**Share of Se replaced by S needed for a given lattice parameter a in GeSe2 (Ibam)**

Target: a lattice parameter a of 5.74 Å ± 0.01 Å for GeSe2 (Ibam). Setting varied: share of Se replaced by S. Method: PBE+D3(BJ), run in GPAW 26.7.0. Only the settings 0, 25, 75 and 100 % are available for runs.

The first run, at 25 %, gives 5.97 Å. Since the value is too high and the direction is not yet known, the next run is at 100 %. It gives 5.74 Å. This matches the target of 5.74 Å within the tolerance, so the search ends after two runs.